The aim is to find the biaxial strain in its plane at which HfSn2Se6 (single layer) has an electron affinity of 5.66 eV within 0.01 eV, using PBEsol calculations in VASP. Runs are available only at -0.75, 0, +0.75 and +1.5 %.

At 0 %, the starting point, the result is 5.57 eV. The result is below the target. To learn the direction, a run at +0.75 % follows, which gives 5.62 eV. A linear estimate from the last two runs puts the target near +1.35 %. The closest setting available is +1.5 %, and it yields 5.66 eV. This meets the target of 5.66 eV within the allowed deviation. No further runs are needed.